Finding the biaxial strain in the (0001) plane at which Mo2Te2SeS (P3m1) reaches a target minimum direct gap

Using VASP 6.6.1 at the rev-vdW-DF2 level, I search for the biaxial strain in the (0001) plane that brings the minimum direct gap of Mo2Te2SeS (P3m1) to 0.52 eV, with a tolerance of 0.02 eV. Only the settings -2, -1, 0 and +1 % could be computed, so the answer has to be chosen from among them.

A first calculation at 0 % results in 0.30 eV. The value so far falls short of the target. To find the right direction, I make a second run at +1 % and find 0.20 eV. Drawing a straight line through the two most recent results, I place the target at about −2.2 %. The calculation at −2 %, the closest setting available, yields 0.53 eV. The result agrees with 0.52 eV within the tolerance, which concluded the search. In total I made three runs.